The task is to pick out, among 12 crystals of space group R3m, one with a mean nearest-neighbour distance of 1.89 Å, within 0.04 Å. Each candidate is calculated in turn with SevenNet-l3i5 in SevenNet.

For every candidate, the mean atomic mass is known in advance and given in the following table.

| candidate | mean atomic mass (u) |
|---|---|
| Ga2In2SbAs3 | 89 |
| Mo2Si5C7 | 30 |
| MgSc2O4 | 25 |
| ZnCuO2 | 40 |
| MgHg3Se2S2 | 106 |
| AlInAs2 | 73 |
| TaNbCo9Mo | 75 |
| InCuAg2Au | 118 |
| HfSi2N4 | 42 |
| ZrNbPb2O6 | 69 |
| InAgTeS | 96 |
| CsGeCl3 | 62 |

Earlier results for crystals of space group R3m offer a useful guide: among them, a higher mean atomic mass mostly goes with a larger mean nearest-neighbour distance. That pattern shapes the choice of which candidate to try. The search starts with ZnCuO2, which gives 1.98 Å. Since the value is above the target, the search moves to a crystal with a lower mean atomic mass, namely Mo2Si5C7 (30 u), which gives 1.91 Å. Mo2Si5C7 delivers 1.91 Å, within range of 1.89 Å, which brings the search to an end.